The goal here is to find the biaxial strain in the (100) plane at which Fe3Ni8Pt (Pmmm) has a strain normal to the plane of 2.0 %, within 0.3 %. We answer this with PET-OMat-S, using UPET. Calculations are available at -3, -1.5, +1.5 and +3 % and at no other settings.

We start at −1.5 %. This gives 1.4 %.

At this point the value is too low. It is known that a crystal that is stretched in a plane usually gets thinner across it, so the search moves to −3 %. The result there is 2.1 %. This is within the tolerance, so the search ends after two runs.